Which of 13 crystals of two elements has a Debye temperature of 676.51 K, within 20.00 K? To answer this, the Debye temperature is computed for each candidate in turn, with LDA in Quantum ESPRESSO 7.5.

For each candidate, the mean nearest-neighbour distance has been determined in earlier calculations:

```json
[
  {"candidate": "LiCl", "structure": "rock salt", "mean nearest-neighbour distance (Å)": 2.482},
  {"candidate": "CdTe", "structure": "rock salt", "mean nearest-neighbour distance (Å)": 2.960},
  {"candidate": "LaH2", "structure": "fluorite", "mean nearest-neighbour distance (Å)": 2.407},
  {"candidate": "CdTe", "structure": "wurtzite", "mean nearest-neighbour distance (Å)": 2.781},
  {"candidate": "Na2Se", "structure": "antifluorite", "mean nearest-neighbour distance (Å)": 2.880},
  {"candidate": "Li2O", "structure": "antifluorite", "mean nearest-neighbour distance (Å)": 1.948},
  {"candidate": "ScPd3", "structure": "Cu3Au type", "mean nearest-neighbour distance (Å)": 2.761},
  {"candidate": "BaCl2", "structure": "fluorite", "mean nearest-neighbour distance (Å)": 3.092},
  {"candidate": "Cd3Pd2", "structure": "P-3m1", "mean nearest-neighbour distance (Å)": 2.681},
  {"candidate": "RuP2", "structure": "Pnnm", "mean nearest-neighbour distance (Å)": 2.261},
  {"candidate": "AgCl", "structure": "rock salt", "mean nearest-neighbour distance (Å)": 2.675},
  {"candidate": "SnTe", "structure": "rock salt", "mean nearest-neighbour distance (Å)": 3.118},
  {"candidate": "ScPt3", "structure": "Cu3Au type", "mean nearest-neighbour distance (Å)": 2.771}
]
```

Among crystals of two elements, earlier calculations indicate that those with a larger mean nearest-neighbour distance generally have a lower Debye temperature, and the selection was made on this basis.

For the first candidate, LiCl, the Debye temperature comes out as 459.87 K.

The value falls short of the target. The next candidate therefore has a smaller mean nearest-neighbour distance: RuP2, at 2.261 Å, which gives 665.01 K.

This crystal is therefore the one sought.